Tuning the density of Al5GaAs3P3 (P3m1) by biaxial strain in the (0001) plane

At which biaxial strain in the (0001) plane does Al5GaAs3P3 (P3m1) reach a density of 3.38 g/cm³, within 0.01 g/cm³? We determine this by LDA calculations with CP2K 2026.2. Each run must use one of the settings -2, -1, 0, +1 and +2 %. Other settings are not available.

The starting point is 0 %, with a result of 3.43 g/cm³. Known from physics: stretching a crystal usually lowers its density. With the current value too high, the search moves to +1 % and obtains 3.38 g/cm³. That meets the target of 3.38 g/cm³: at +1 % the result is 3.38 g/cm³. The search took two runs.